**Searching films that contain indium for a given surface energy**

The aim is a crystal with a surface energy of 0.996 J/m², within 0.030 J/m², chosen from 10 films that contain indium. Candidates are calculated one by one with PET-OMAD-S in UPET.

From earlier calculations I already know the mean nearest-neighbour distance of each candidate:

| candidate | crystal structure | film | mean nearest-neighbour distance (Å) |
|---|---|---|---|
| GaInAsN(11-20) | P3m1 | 5.6 Å | 2.073 |
| In2AsP(11-20) | R3m | 4.3 Å | 2.530 |
| MgInBr3(001) | Pnma | 7.6 Å | 2.713 |
| Ga2In2AsP3(11-20) | R3m | 8.2 Å | 2.407 |
| Al3InAs4(010) | Cm | 6.1 Å | 2.463 |
| YInN2(110) | P4/mmm | 7.2 Å | 2.321 |
| ScInN2(001) | I4_1/amd | 6.8 Å | 2.201 |
| Al3GaInAs5(100) | Imm2 | 6.1 Å | 2.474 |
| InI(001) | Cmcm | 11.7 Å | 3.200 |
| InB2P3(100) | Imm2 | 6.8 Å | 2.038 |

Among films that contain indium, a larger mean nearest-neighbour distance has mostly gone with a lower surface energy in earlier results, so I let that steer the search.

I start with MgInBr3(001), whose surface energy comes out at 0.076 J/m². Too low, then. I move to InB2P3(100), whose mean nearest-neighbour distance is smaller at 2.038 Å, and get 1.004 J/m². This is close enough to the target of 0.996 J/m², so I stop here with this crystal after two runs.